The search covers 10 crystals of space group I4/mmm that contain silicon. Its aim is a volume per atom of 14.77 Å³, within 0.10 Å³. Each step is one calculation with r2SCAN in VASP. For each candidate, the mean atomic mass is known in advance:

| candidate | mean atomic mass (u) |
|---|---|
| SiGe2SnPb8 | 162.47 |
| HfSi2 | 78.22 |
| LuPt2Si2 | 124.26 |
| TiSi2 | 34.68 |
| CaPd2Si2 | 61.82 |
| NbSi2 | 49.69 |
| CoNi4Si10 | 38.30 |
| LaNi2Si2 | 62.49 |
| ScNi2Si2 | 43.70 |
| ZrSi2 | 49.13 |

Among crystals of space group I4/mmm that contain silicon, a higher mean atomic mass mostly goes with a larger volume per atom. This rule comes from earlier results. It is used to pick the next candidate.

First, SiGe2SnPb8 is calculated. It gives 31.26 Å³.

The value is too high. The search moves to a lower mean atomic mass. For TiSi2, with 34.68 u, the result is 14.08 Å³.

If the last two results are joined by a straight line, the target corresponds to a mean atomic mass of roughly 39.81 u. Among those not yet calculated, CoNi4Si10 (38.30 u) is nearest, and the result is 12.79 Å³.

The calculation for CoNi4Si10 did not bring the target closer. Clearly the mean atomic mass does not decide alone. The search continues. A result that is too low calls for a higher mean atomic mass. The candidate NbSi2 has 49.69 u. It yields 14.73 Å³.

The crystal matches the target within the tolerance. No further candidates are needed.